Si4SnC5 (P3m1): strain along [11-20] under uniaxial stress required for a target band gap

The strain along [11-20] under uniaxial stress is sought at which Si4SnC5 (P3m1) has a band gap of 0.957 eV, within 0.020 eV, using calculations with rSCAN in GPAW. The calculations start from structures relaxed earlier with PBEsol. No settings other than 0, +1.5, +3 and +4.5 % were accessible to the calculations.

The initial run at 0 % yields 1.274 eV. The first run, at the extreme end of the available settings, gives a value above the target, so only the settings on one side remain. The next is +1.5 %, which gives 1.193 eV. Since the last step fell short in the right direction, the next run goes on to +3 % and gives 1.095 eV. A linear estimate from the last two runs puts the target near +5.1 %. The closest setting available is +4.5 %, which gives 0.948 eV. This falls within the tolerance, which concludes the search.

In order of execution, the runs are as follows.

\begin{tabular}{lr}
\hline
strain (\%) & band gap (eV) \\
\hline
0 & 1.274 \\
1.5 & 1.193 \\
3 & 1.095 \\
4.5 & 0.948 \\
\hline
\end{tabular}